At which share of Ti replaced by Pb does the distance to the site's neighbours of Ti2AlN (P6_3/mmc) reach 3.083 Å, within 0.050 Å? Calculations with PBEsol in the unnamed code answer this question. Calculations can only be run at 0, 2.78, 6.25 and 25 %.

The first run, at 0 %, gives 2.062 Å. A value that is too low, from a first run at an extreme setting, leaves settings on one side only. Next in line was 6.25 %, which gave 2.675 Å. Right direction, not far enough. Going further, to 25 %, gives 3.069 Å. Since the result falls within the tolerance of the target, the search ends.